The aim is to find, among 13 crystals of space group Cm, a crystal with a band gap of 1.924 eV within 0.080 eV. Candidates are calculated one after another with MS2 in GPAW 26.7.0. The structures used here come from an earlier relaxation with PBE. For every candidate, the mean atomic mass is known in advance and given below.

\begin{tabular}{lr}
\hline
candidate & mean atomic mass (u) \\
\hline
Na2Sb2TeS3 & 64 \\
Nb2SbPS2 & 67 \\
VCoNiRuSi8 & 41 \\
AlGaInP3 & 51 \\
Al2GaP3 & 36 \\
GaIn3P4 & 67 \\
AlGa2InSb4 & 96 \\
YAlGa2N4 & 39 \\
AlGa2BN4 & 29 \\
Ga5In3SbAsP6 & 67 \\
AlGa3P4 & 45 \\
Si7Ge4Sn3 & 60 \\
AlIn2BN4 & 40 \\
\hline
\end{tabular}

Earlier results for crystals of space group Cm show that those with a higher mean atomic mass mostly have a smaller band gap. This guides the choice of candidates.

First in line is AlGa2BN4, with a calculated value of 2.840 eV. Too high. A higher mean atomic mass should help, so AlGa3P4 (45 u) comes next and yields 1.879 eV. The result is close enough to 1.924 eV, so this crystal is the one the search was looking for.